### Locating a target ionisation energy within films with (100) faces

The question is which of 11 films with (100) faces has an ionisation energy equal to 7.504 eV to within 0.100 eV. Candidates are calculated one after another with PBE, using CP2K. Structures used in these calculations had been relaxed with PBEsol.

Earlier calculations give the following values of band gap for the candidates.

| candidate | crystal structure | film | band gap (eV) |
|---|---|---|---|
| BiVO4(100) | P4/nbm | 11.2 Å | 1.7 |
| YNbO4(100) | P2_1 | 5.1 Å | 2.8 |
| BaTa2O6(100) | Pbam | 12.2 Å | 2.7 |
| HfTiO4(100) | P-42_1m | 9.4 Å | 2.9 |
| Ga2In3Sb5(100) | C2 | 10.1 Å | 0.8 |
| TaAlO4(100) | C2/m | 17.4 Å | 3.8 |
| Sc3Al2N5(100) | C2/m | 13.3 Å | 0.3 |
| WO3(100) | P4/ncc | 10.5 Å | 1.5 |
| HfGeO4(100) | Cmmm | 13.0 Å | 1.1 |
| YSc4N5(100) | C2/m | 18.6 Å | 0.3 |
| ZrHfO4(100) | P2_1 | 5.0 Å | 3.4 |

In earlier results for films with (100) faces, crystals with a larger band gap mostly also had a higher ionisation energy, and this is used to direct the search.

Starting with YNbO4(100), the calculation yields an ionisation energy of 6.911 eV.

The value is too low. HfTiO4(100), with its larger band gap of 2.9 eV, is calculated next and yields 7.546 eV.

The result agrees with the target of 7.504 eV within the tolerance. This crystal is therefore the one sought, found after two runs.